## Search for a target density among crystals of space group Fddd

The aim is a crystal among 9 crystals of space group Fddd whose density is 2.433 g/cm³, within 0.300 g/cm³. The density is obtained with LDA in the unnamed code for one candidate after another. For each candidate, the mean atomic mass is known in advance:

| candidate | mean atomic mass (u) |
|---|---|
| V | 50.94 |
| Ni | 58.69 |
| Al2Ru | 51.68 |
| TiGe2 | 64.38 |
| SiO2 | 20.03 |
| Mo | 95.95 |
| Nb | 92.91 |
| S | 32.06 |
| TiSi2 | 34.68 |

Earlier results for crystals of space group Fddd show that those with a higher mean atomic mass mostly have a higher density. This trend guided the choice of candidates. A first calculation for Ni yields 9.610 g/cm³. Since the value is above the target, SiO2 is chosen for its lower mean atomic mass of 20.03 u. Its result is 2.464 g/cm³. This crystal meets the target of 2.433 g/cm³, so the search stops here.